# Finding the biaxial strain in the (001) plane that gives Ga2InAs3 (I-4m2) a target density

At which biaxial strain in the (001) plane does the density of Ga2InAs3 (I-4m2) reach 5.095 g/cm³, within 0.010 g/cm³? I answer this with PBE calculations in GPAW 26.7.0. I could only run the calculations at -1.2, 0, +1.2 and +2.4 %.

At 0 %, the first result is 5.152 g/cm³. The last result was too high. Since stretching a crystal usually lowers its density, the target lies toward +2.4 %, and that run gave 5.030 g/cm³. Drawing a straight line through the last two results, I expect the target at about +1.1 %. At +1.2 %, the nearest setting, I get 5.090 g/cm³. With 5.090 g/cm³ at +1.2 %, the search ends after three runs.